For MgO (wurtzite), the pressure is varied until the change in volume per atom is within 0.10 % of -9.96 %. All runs use rigid-ion Morse in LAMMPS 22 Jul 2025. Runs exist for 1.5, 3, 4.5 and 6 GPa only. Other settings are not covered.

At 3 GPa, the first calculation yields -8.25 %. Above target, direction unknown. Next run at 1.5 GPa: -7.30 %.

A linear estimate based on the last two runs gives 5.7 GPa. The closest available setting is 6 GPa. It yields -10.00 %. The result matches -9.96 % within the tolerance. The search ends after three runs.